Among 11 crystals that contain tungsten, we look for an effective electron mass of 0.56 mₑ, within 0.01 mₑ, by computing one candidate at a time with r2SCAN+D3(BJ) in GPAW 26.7.0. The following table collects the band gap of each candidate as obtained in earlier calculations.

\begin{tabular}{lr}
\hline
candidate & band gap (eV) \\
\hline
WMoSe4 (P-6m2) & 0.998 \\
WMoSe3S (P2\_1/m) & 0.986 \\
W3MoTeS7 (Cm) & 1.027 \\
W2Mo2Te5S3 (Pm) & 0.734 \\
WMo3Se4S4 (P3m1) & 0.600 \\
W4TeSe3S4 (Pm) & 0.829 \\
WS2 (P6\_3/mmc) & 1.117 \\
WSeS (P6\_3mc) & 1.043 \\
W2TeS3 (C2/m) & 0.776 \\
WMo3S12 (P4) & 1.131 \\
WMoSe4 (Pmma) & 0.978 \\
\hline
\end{tabular}

The choice of candidates follows a trend seen in earlier results for crystals that contain tungsten. In these, a larger band gap usually comes with a smaller effective electron mass. We start with W2Mo2Te5S3 and obtain an effective electron mass of 0.68 mₑ. To bring the value down, we move to WMoSe3S, which has a larger band gap (0.986 eV). Its result is 0.82 mₑ. The rule of thumb fails for WMoSe3S, whose result lies further from the target. The band gap alone thus does not determine the result, and we continue. A larger band gap should lower the result, so we calculate WMo3S12, with 1.131 eV, and find 0.40 mₑ. A straight line through the last two results puts the target at a band gap of about 1.076 eV. Of the remaining candidates, WSeS comes closest (1.043 eV) and gives 0.51 mₑ. A linear estimate from the last two results places the target near a band gap of 1.003 eV. The nearest remaining candidate, WMoSe4 (P-6m2) with 0.998 eV, yields 0.55 mₑ. The value matches the target of 0.56 mₑ within the tolerance, so this crystal ends the search after five runs.